For Sc3Al2InN6 (P4mm) we set out to find the biaxial strain in the (001) plane at which its mean nearest-neighbour distance reaches 2.0726 Å, within 0.0020 Å, by calculation with PBE in the unnamed code. The calculations could only be carried out at -0.8, 0, +0.8 and +1.6 %, so the answer has to be read from these settings.

At 0 %, the first calculation returned 2.0946 Å. Since the value was above the target and one run alone gave no indication of direction, we tried −0.8 % next and obtained 2.1052 Å.

Drawing a straight line through the two most recent results puts the target near +1.66 %. We therefore chose +1.6 %, which is as close as the settings allow, and found 2.0715 Å. That is close enough to the target of 2.0726 Å, and no further runs were needed.

For reference, every run mentioned above is collected in the following table in the order it was carried out.

| strain (%) | mean nearest-neighbour distance (Å) |
|---|---|
| 0 | 2.0946 |
| −0.8 | 2.1052 |
| 1.6 | 2.0715 |